This section describes a search among 16 crystals of space group Im-3m for a density of 3.324 g/cm³, with a tolerance of 0.200 g/cm³. Calculations are performed with PBE in VASP 6.6.1, one candidate at a time. Known values of the mean atomic mass for the candidates are collected in the table below.

```json
[
  {"candidate": "Be4Te", "mean atomic mass (u)": 32.73},
  {"candidate": "Al4Pt", "mean atomic mass (u)": 60.60},
  {"candidate": "Al5C3", "mean atomic mass (u)": 21.37},
  {"candidate": "Ge3Se5", "mean atomic mass (u)": 76.59},
  {"candidate": "Al4P", "mean atomic mass (u)": 27.78},
  {"candidate": "AlSn4", "mean atomic mass (u)": 100.36},
  {"candidate": "Al6Ir", "mean atomic mass (u)": 50.59},
  {"candidate": "Al4In", "mean atomic mass (u)": 44.55},
  {"candidate": "HfSi4", "mean atomic mass (u)": 58.17},
  {"candidate": "Ni3O", "mean atomic mass (u)": 48.02},
  {"candidate": "CuGe6", "mean atomic mass (u)": 71.33},
  {"candidate": "Ta4N", "mean atomic mass (u)": 147.56},
  {"candidate": "CuH3", "mean atomic mass (u)": 16.64},
  {"candidate": "Be3AgS4", "mean atomic mass (u)": 32.89},
  {"candidate": "CdBr6", "mean atomic mass (u)": 84.55},
  {"candidate": "CsLa4", "mean atomic mass (u)": 137.71}
]
```

For crystals of space group Im-3m, it is known from earlier results that a higher mean atomic mass is mostly accompanied by a higher density. This trend is used to select the next candidate.

A first calculation is made for Ge3Se5, yielding 6.135 g/cm³.

The last result exceeds the target. A candidate with a lower mean atomic mass is therefore calculated: Be3AgS4 (32.89 u), which yields 3.806 g/cm³.

A linear estimate from the last two results places the target near a mean atomic mass of 23.85 u. The closest remaining candidate is Al5C3, at 21.37 u, which yields 2.952 g/cm³.

From the last two results, a linear estimate points to a mean atomic mass of roughly 26.39 u. Among those left, Al4P is closest with 27.78 u. It returns 2.384 g/cm³.

Contrary to expectation, Al4P gives a value further from the target. This indicates that the mean atomic mass is not all that counts, and further candidates are considered. A higher mean atomic mass is sought in the next candidate because the last result lies below the target. This leads to Be4Te, with 32.73 u, which gives 3.160 g/cm³.

The target is thereby met within the tolerance, and this crystal is taken as the one looked for.